The task was to find which of 9 crystals of space group Amm2 had a Debye temperature of 383 K, within 10 K. The Debye temperature was calculated with PET-OMat-S in UPET 0.3.1 for one candidate at a time. The following table gives the volume per atom of the candidates, which had been calculated earlier.

```json
[
  {"candidate": "GaIn3N4", "volume per atom (Å³)": 14.97},
  {"candidate": "CoNiB2", "volume per atom (Å³)": 7.91},
  {"candidate": "ZrMnNi2", "volume per atom (Å³)": 14.68},
  {"candidate": "Mg6AgSb", "volume per atom (Å³)": 22.26},
  {"candidate": "YPdC2", "volume per atom (Å³)": 13.78},
  {"candidate": "NbWSi4", "volume per atom (Å³)": 14.46},
  {"candidate": "Ni3PdIr2Si3", "volume per atom (Å³)": 12.53},
  {"candidate": "TiCrH", "volume per atom (Å³)": 10.05},
  {"candidate": "Zr2TeSe", "volume per atom (Å³)": 22.12}
]
```

For crystals of space group Amm2, earlier results had shown that a larger volume per atom mostly went with a lower Debye temperature. The next candidate was chosen with this in mind.

The first candidate was ZrMnNi2, with a calculated Debye temperature of 308 K.

This was too low, so a crystal with a smaller volume per atom was chosen next: Ni3PdIr2Si3, whose volume per atom was 12.53 Å³. It gave 380 K.

This crystal was therefore the one sought, found after two runs.